Which of the 11 crystals that contain arsenic has an effective electron mass of 0.30 mₑ, give or take 0.02 mₑ? I checked one candidate at a time with PBEsol calculations in VASP 6.6.1.

From calculations done before, the band gap of each candidate is as follows:

| candidate | band gap (eV) |
|---|---|
| InAsOF5 (C2/m) | 1.26 |
| Al5InAs5P (Pm) | 1.08 |
| Al2InAs3 (I-4m2) | 1.00 |
| AlGa4As3P2 (R3m) | 0.87 |
| Na2AsPH8O10 (Pm) | 4.29 |
| SrAs2C (R-3m) | 0.63 |
| TiCoAs (half-Heusler) | 1.35 |
| MgGeAsP (I2_12_12_1) | 1.16 |
| AlGaIn2As3P (Cm) | 0.45 |
| Li4AsCl (R-3m) | 0.33 |
| Ga6AsN5 (P31m) | 0.99 |

For crystals that contain arsenic, previous results suggest that the band gap and the effective electron mass mostly rise together. Candidates with a larger band gap should therefore have a larger effective electron mass, and I chose on that basis.

Starting with Al2InAs3, I got an effective electron mass of 0.07 mₑ. Since the result was too low, I moved to a crystal with a larger band gap, TiCoAs (1.35 eV), and got 2.75 mₑ. The value was above the target. Going to a smaller band gap meant Al5InAs5P, at 1.08 eV, which gave 0.31 mₑ. Since this is within the tolerance, this crystal is the answer, found after three runs.